Matching a required bulk modulus within crystals that contain tin

This entry records a search among 9 crystals that contain tin for one with a bulk modulus of 46 GPa, within 4 GPa. Candidates are calculated one after another with MACE-MPA-0, using MACE.

The mean nearest-neighbour distance of each candidate, known from earlier calculations, is listed below.

\begin{tabular}{lrr}
\hline
candidate & structure & mean nearest-neighbour distance (Å) \\
\hline
Ta3Nb3Sn2 & R32 & 2.7294 \\
MgSn3Se4 & Pm-3m & 2.9705 \\
ZrGe2SnO8 & C222 & 1.9518 \\
La2TiSnO6 & R-3 & 2.1162 \\
ZrTiSiSnO8 & P-1 & 1.8937 \\
AgAuPdSn & Pmn2\_1 & 2.9047 \\
ZnSnAsP & P3m1 & 2.4948 \\
NbSnC2 & P-4m2 & 2.1460 \\
Si5Ge4Sn3 & P31m & 2.4782 \\
\hline
\end{tabular}

In earlier results for crystals that contain tin, those with a larger mean nearest-neighbour distance have mostly had a lower bulk modulus. This trend, which holds for crystals that contain tin, is used to guide the choice.

The search starts with ZrTiSiSnO8, which gives 209 GPa. As the result is too high, the search moves to a larger mean nearest-neighbour distance, choosing AgAuPdSn (2.9047 Å). This gives 94 GPa. Since this lies above the target, the next candidate is MgSn3Se4, with a larger mean nearest-neighbour distance of 2.9705 Å. It gives 48 GPa. This crystal is therefore the one that was looked for, and no further candidates need checking.